The question is at which strain along [010] under uniaxial stress the density of Ta2Ni5Pd5 (Pmmm) reaches 12.507 g/cm³, within 0.004 g/cm³. We answer it with PBEsol calculations in VASP. For this question, the choice is limited to -3, -2, -1 and 0 %, since those are the only settings at which runs are possible.

We start at -1 %. This gives 12.452 g/cm³. The current value is too low, and stretching a crystal usually lowers its density. This points to -2 % as the next setting. The run gives 12.481 g/cm³. The last two runs suggest, by a straight line, a setting of about -2.9 %. At -3 %, the closest available, the result is 12.507 g/cm³. That meets the target within the tolerance, which ends the search after three runs.

The following table gives each run in turn, in the same order as they were made.

\begin{tabular}{lr}
\hline
strain (\%) & density (g/cm³) \\
\hline
-1 & 12.452 \\
-2 & 12.481 \\
-3 & 12.507 \\
\hline
\end{tabular}